**Choosing the pressure at which KNO3 (R3m) attains a required density**

For KNO3 (R3m), which pressure gives a density of 2.914 g/cm³, within 0.050 g/cm³? We answer this with calculations in Quantum ESPRESSO, using PBEsol. Runs are possible at 0, 4, 8 and 16 GPa and at no other settings.

A first calculation at 0 GPa yields 2.206 g/cm³. The current value is too low. It is known that pressure raises the density, so the appropriate next step is 4 GPa, for which the value is 2.656 g/cm³.

A linear estimate from the last two runs puts the target at roughly 6.3 GPa. We therefore run at 8 GPa, the closest available setting, and obtain 2.905 g/cm³. That is close enough to the target to count, and the search ends here.

For reference, the runs are gathered below in the sequence in which they were performed.

| pressure (GPa) | density (g/cm³) |
|---|---|
| 0 | 2.206 |
| 4 | 2.656 |
| 8 | 2.905 |